The task: find the biaxial strain in the (001) plane at which BiVO4 (I4_1/amd) has a density of 6.14 g/cm³, give or take 0.02 g/cm³. Calculations with MACE-MPA-0, run in MACE 0.3.16, will answer it. Keep in mind that runs can only be done at the following settings: -2.4, -1.2, 0, +1.2 and +2.4 %.

The first calculation, at 0 %, gives 6.05 g/cm³. So far the value is too low. Since stretching a crystal usually lowers its density, the next setting should lie on the side this points to, so we try −1.2 %. It gives 6.15 g/cm³. Here the result matches the target of 6.14 g/cm³ within the tolerance, and the search ends. To hit 6.14 g/cm³ exactly, interpolation between the runs points to a setting of about −1.08 %.